**Crystals that contain zirconium screened for a target volume per atom**

From a set of 11 crystals that contain zirconium, a crystal with a volume per atom of 12.510 Å³ (tolerance 0.400 Å³) is sought. The calculations are carried out with PBE in VASP, for one candidate at a time. The values of the mean atomic mass, known beforehand for all candidates, are given in the table below.

| candidate | mean atomic mass (u) |
|---|---|
| ZrSiGe2 (R3m) | 66.14 |
| ZrHf3N2 (Cc) | 109.12 |
| Sc4Zr2InNi2 (Immm) | 66.05 |
| ZrTiPb2O6 (Imm2) | 64.95 |
| Zr2Al (I4/mcm) | 69.81 |
| ZrSi3O8 (C2/m) | 25.29 |
| Zr2Ti2Fe4Ge7 (Fmm2) | 67.33 |
| ZrTaNb2N4 (Cm) | 64.25 |
| ZrMn6Ge2Sn4 (P6/mmm) | 80.07 |
| Zr2HfAl3Ni3 (Amm2) | 68.66 |
| ZrHfSn2O8 (Cmm2) | 52.93 |

Previous results for crystals that contain zirconium suggest that the volume per atom is mostly larger when the mean atomic mass is higher, and the candidates are chosen accordingly.

For the first candidate, ZrSi3O8, the calculation yields 9.186 Å³. This lies below the target. With its higher mean atomic mass of 52.93 u, ZrHfSn2O8 is calculated next and gives 12.789 Å³. With this result inside the tolerance, the crystal sought has been found after two runs.